### A target minimum direct gap: choosing among crystals of space group Pmmn

To find which of 8 crystals of space group Pmmn has a minimum direct gap of 1.830 eV, within 0.090 eV, we run r2SCAN calculations in VASP 6.6.1 on one candidate at a time. Each candidate's mean atomic mass is already available:

```json
[
  {"candidate": "ZrTiSe4", "mean atomic mass (u)": 75.83},
  {"candidate": "Nb2O5", "mean atomic mass (u)": 37.97},
  {"candidate": "ZrHfO4", "mean atomic mass (u)": 55.62},
  {"candidate": "HfGeO4", "mean atomic mass (u)": 52.52},
  {"candidate": "MgSnO2", "mean atomic mass (u)": 43.75},
  {"candidate": "ZrHfS4", "mean atomic mass (u)": 66.33},
  {"candidate": "MgCo2O4", "mean atomic mass (u)": 29.45},
  {"candidate": "K3AuGe4", "mean atomic mass (u)": 75.60}
]
```

Among crystals of space group Pmmn, a higher mean atomic mass mostly goes with a smaller minimum direct gap, according to earlier results. This helps us choose. The calculation for MgSnO2, the first candidate, gives 2.152 eV. Too high. We pick a crystal with a higher mean atomic mass, HfGeO4 (52.52 u), and get 1.772 eV. This crystal meets the target within the tolerance, and the search ends after two runs.